Finding the pressure that gives FeW (Cmmm) a chosen mean nearest-neighbour distance

We want the pressure that brings the mean nearest-neighbour distance of FeW (Cmmm) to 2.5329 Å, to within 0.0030 Å. Calculations with EAM in LAMMPS 22 Jul 2025 are used to find it. Calculations are available only at the following settings: 0, 5, 10 and 15 GPa.

At 5 GPa, the first calculation gives 2.5663 Å. The next run uses 15 GPa. It was chosen because the value so far is too high and because pressure usually brings the atoms closer together. The result is 2.5331 Å. Since this is close enough to 2.5329 Å, within the tolerance, no further runs are needed. The search took two runs in total.